We want to find the biaxial strain in the (0001) plane at which Ba3CaNb2O9 (P-3m1) has a density of 5.742 g/cm³, allowing 0.010 g/cm³ either way. Each run is a calculation with PET-OMAD-S in UPET 0.3.1. Runs are available at 0, +1, +2 and +3 % and at no other settings.

Our starting point is 0 %, which gives 5.961 g/cm³. A value that is too high can be corrected with some basic physics: stretching a crystal usually lowers its density. So we move to +1 %. This gives 5.890 g/cm³.

A straight line through the last two runs reaches the target at about +3.1 %. The nearest available setting is +3 %, which gives 5.743 g/cm³. That result is close enough to 5.742 g/cm³, and we can stop.